Finding the pressure at which SrZr2PbO6 (P4/mmm) attains a target lattice parameter c

Calculations with Quantum ESPRESSO 7.5 at the PBE level were used to find the pressure for which the lattice parameter c of SrZr2PbO6 (P4/mmm) lies within 0.0090 Å of 8.2170 Å. Only a fixed set of settings could be run, namely 0, 3, 6, 9 and 12 GPa.

The starting point was 0 GPa, where the value came out as 8.3609 Å. It is known that pressure usually shortens the lattice parameters. Because the current value was too high, this pointed to 6 GPa as the next setting, and the run there gave 8.2615 Å. From a straight line through the previous two runs, I estimated about 8.7 GPa. The nearest setting available was 9 GPa, where the value came out as 8.2173 Å. With this value inside the tolerance, I ended the search, having made three runs.